The task is to find the biaxial strain in the (110) plane for which the mean nearest-neighbour distance of Ba2ZrSnO6 (P4/mmm) equals 2.259 Å, allowing 0.002 Å. Runs are done with PBEsol in SIESTA. Calculations are limited to the settings -2.4, -1.2, 0, +1.2 and +2.4 %.

The first calculation, at 0 %, comes out at 2.252 Å. The result is too low, and stretching a crystal usually moves its atoms apart. Moved to +2.4 % accordingly, which gives 2.264 Å. The last two runs, joined by a straight line, meet the target at roughly +1.4 %. Using +1.2 %, the nearest available, gives 2.258 Å. That meets the target of 2.259 Å within tolerance. No further runs needed.